The search covers 12 crystals of space group Cmcm, with the aim of finding an effective hole mass of 0.757 mₑ (tolerance 0.100 mₑ). Candidates were calculated one after another with PBEsol in VASP 6.6.1.

Earlier calculations give the following values of the band gap for the candidates.

| candidate | band gap (eV) |
|---|---|
| NaAgS | 1.65 |
| Na2CuP | 0.58 |
| BaO2 | 2.47 |
| Li2SO4 | 6.15 |
| MgZrO3 | 3.04 |
| Ca4BiAsO | 0.88 |
| KAuS | 1.93 |
| Li4ZrO4 | 4.38 |
| CsKCl2 | 4.57 |
| CsAuSe | 1.61 |
| KNaCl2 | 3.43 |
| Na2SO4 | 5.07 |

For crystals of space group Cmcm, earlier results indicate that the effective hole mass tends to be larger when the band gap is larger. This was used to select the next candidate.

1. Starting with CsKCl2, the effective hole mass comes out as 2.217 mₑ.
2. Since the value exceeds the target, BaO2 was taken next because of its smaller band gap of 2.47 eV. The result is 2.132 mₑ.
3. To lower the result, a candidate with a smaller band gap was selected: Na2CuP, with 0.58 eV. It gives 0.562 mₑ.
4. From a straight line through the previous two results, the target corresponds to a band gap of about 0.81 eV. Ca4BiAsO, at 0.88 eV, is nearest among those left. Its result is 0.220 mₑ.
5. Contrary to the expected trend, the result for Ca4BiAsO is further from the target. The band gap is therefore not all that counts. Further candidates were calculated. Since the value falls short of the target, CsAuSe was taken next because of its larger band gap of 1.61 eV. The result is 0.751 mₑ.

This crystal is the one sought, and the search ends after five runs.